Using VASP and PBE, we look for the share of N replaced by C at which the calculated lattice parameter a of ZrHf5N6 (C2/m) equals 16.694 Å, allowing a deviation of 0.020 Å. For this task, the runs have been set up at 0, 33.3, 50, 83.3 and 100 % and at no other settings.

At 83.3 %, where we start, the calculation gives 17.056 Å. Because the result is too high and a single run says nothing about the direction, we add a run at 50 %. The result is 16.911 Å.

A straight line through the last two runs reaches the target at about 0 %. The nearest available setting is 0 %, and it gives 16.706 Å. This lies within the tolerance of the target, so the search ends here.

Taken together, the calculations above make up the following list of runs, given in chronological order.

```
share replaced (%),a (Å)
83.3,17.056
50,16.911
0,16.706
```